**The formation energy of crystals that contain aluminium and selection of a candidate with the target value**

For a set of 11 crystals that contain aluminium, a candidate with a formation energy of −0.4021 eV/atom, within 0.0500 eV/atom, was sought. The calculations were performed with VASP and PBE, one candidate at a time. Below, the volume per atom known from earlier calculations is tabulated for each of the candidates.

| candidate | volume per atom (Å³) |
|---|---|
| Al2NiAg (R3m) | 15.07 |
| ErAl10Fe2 (Cmcm) | 15.54 |
| YAl8Fe4 (I4/mmm) | 14.62 |
| Al3NiPt (P3m1) | 15.14 |
| VAlBi (P3_112) | 18.81 |
| AlCuMo2 (P4/mmm) | 14.65 |
| Zr2Ti2Al3Ga (P2/m) | 17.75 |
| AlCoNiPt (Pmmm) | 12.70 |
| Al2NiMo (Heusler) | 13.75 |
| TaAlO4 (I4_1/a) | 9.84 |
| Sc2AlGaN4 (C2/m) | 10.32 |

Among crystals that contain aluminium, a larger volume per atom has been found in earlier results to go mostly with a higher formation energy, and the selection was guided accordingly.

The first candidate was TaAlO4, for which a formation energy of −2.8735 eV/atom was obtained. This result is too low, so a crystal with a larger volume per atom was chosen next: VAlBi, whose volume per atom is 18.81 Å³. It gave 0.2195 eV/atom. A straight line through the last two results put the target at a volume per atom of about 17.01 Å³. Of the candidates left, Zr2Ti2Al3Ga came nearest, at 17.75 Å³, and gave −0.4093 eV/atom. This crystal is therefore the one that was sought, and the search was ended.